# Reaching a target lattice parameter b for CaTi2PbSO5 (Amm2) by varying the pressure

This section asks which pressure gives CaTi2PbSO5 (Amm2) a lattice parameter b of 8.52 Å, within 0.01 Å. Each run is a PBE calculation in the unnamed plane-wave code. The choice is restricted to the settings 0, 2.5, 5 and 10 GPa, since runs are possible at these values only.

The search begins at 0 GPa, with a result of 8.67 Å.

So far the value is too high. Since pressure usually shortens the lattice parameters, the next run moves to the side that this points to, with 5 GPa, and gives 8.52 Å. With the result inside the tolerance around the target of 8.52 Å, the search is complete.